The density of LiFeAgTe2 (C2/m) is to be brought to 5.586 g/cm³, within 0.040 g/cm³, by adjusting the pressure. All runs use MACE-MPA-0 in MACE. The admissible settings are limited to 0, 1.5, 3 and 6 GPa.

The run at 0 GPa returns 5.339 g/cm³. At this stage the result is too low. It is known that pressure raises the density. The search therefore moves to 3 GPa, where the value is 5.832 g/cm³. The straight line through the previous two results meets the target at about 1.5 GPa. Taking the nearest available setting, 1.5 GPa, the value obtained is 5.593 g/cm³. The value is sufficiently close to the target of 5.586 g/cm³, and the search is complete after three runs.